Choosing the pressure for a target change in volume per atom in In3Cu5O4 (C2/m)

Our goal here: a change in volume per atom of -21.984 % for In3Cu5O4 (C2/m), within 0.800 %, by choosing the right pressure. All runs are done with PBE in VASP 6.6.1. Runs can only be done at the following settings: 5, 10, 15 and 20 GPa.

The first setting is 20 GPa, which gives -29.869 %. The first run used the setting at one end of the range, and its result was too low. That leaves only the settings on one side, so the next run uses 15 GPa, which gives -27.056 %.

Fitting a straight line to the last two points gives about 6.0 GPa. The closest setting we can use is 5 GPa, with a result of -13.738 %. Drawing a straight line through the last two results, the target lies near 11.2 GPa. The nearest available setting, 10 GPa, gives -21.832 %. That is close enough to -21.984 %, and the search ends after four runs.